At which biaxial strain in the (001) plane does the density of RuO2 (rutile) reach 7.38 g/cm³, within 0.01 g/cm³? Calculations with LDA in SIESTA answer this. Runs could be performed at -1, 0, +1 and +2 % and at no other settings.

The first run, at 0 %, gives 7.29 g/cm³.

The value so far was too low. Since stretching a crystal usually lowers its density, the next run moved to -1 %, which gave 7.38 g/cm³.

The result falls within the tolerance, which concluded the search.